### Share of Te replaced by S required for a given formation energy in ZnCd3Te4 (P-43m)

For ZnCd3Te4 (P-43m), the share of Te replaced by S is varied until the formation energy comes to -0.54 eV/atom within 0.02 eV/atom. Method: PET-MAD-S 1.6+D3(BJ), program: UPET 0.3.1. Calculations can be carried out at 0, 25, 50, 75 and 100 % and at no other settings.

Run 1, at 50 %: -0.68 eV/atom.
Below target. To learn the direction, 75 % is tried next: -0.78 eV/atom.
The linear estimate is about 15 %. Nearest setting: 25 %. Result: -0.60 eV/atom.
A straight line through the last two runs reaches the target at about 8 %. The nearest available setting, 0 %, gives -0.54 eV/atom.
The result lies within the tolerance of the target, so the search was ended after four runs.